**Screening of crystals of space group Cmcm for a given minimum optical phonon frequency**

This section searches 10 crystals of space group Cmcm for a minimum optical phonon frequency of 40.3 cm⁻¹ ± 8.0 cm⁻¹. Calculations use PBEsol in GPAW, one candidate at a time. For each candidate, the mean nearest-neighbour distance from earlier calculations is listed below.

```
candidate	mean nearest-neighbour distance (Å)
InBr	2.981
NbB	2.134
LiAgS	2.394
CaGe	2.829
CsSrCl3	2.970
CaSi	2.745
CuAuTe	2.562
TaB	2.136
VB	2.002
VGa	2.509
```

Trend used for selection, valid for crystals of space group Cmcm: a larger mean nearest-neighbour distance usually goes with a lower minimum optical phonon frequency, according to earlier results.

The search starts with CaGe, which gives 90.6 cm⁻¹. Too high. Next candidate with a larger mean nearest-neighbour distance: InBr (2.981 Å), result 22.9 cm⁻¹. Fitting a straight line to the last two points gives a mean nearest-neighbour distance of about 2.942 Å. CsSrCl3, at 2.970 Å, is the nearest match left. It yields 36.8 cm⁻¹. This crystal is the one that was looked for.